For Ce2NiSi3 (P-6m2), we look for the strain along [11-20] under uniaxial stress that brings the density to 6.359 g/cm³, allowing a tolerance of 0.005 g/cm³. Each run is a PBEsol calculation in VASP 6.6.1. We are restricted here to a fixed set of settings, namely -1.5, 0, +1.5 and +3 %.

Our starting point is +3 %. There the result is 6.268 g/cm³. We know that stretching a crystal usually lowers its density. With the current value too low, this points to 0 % as the next setting, and the run there gives 6.335 g/cm³. If we draw a straight line through the last two results, it meets the target near −1.1 %. We therefore run at −1.5 %, the closest available setting, and obtain 6.359 g/cm³. With this, the target of 6.359 g/cm³ is met within the tolerance, and we stop.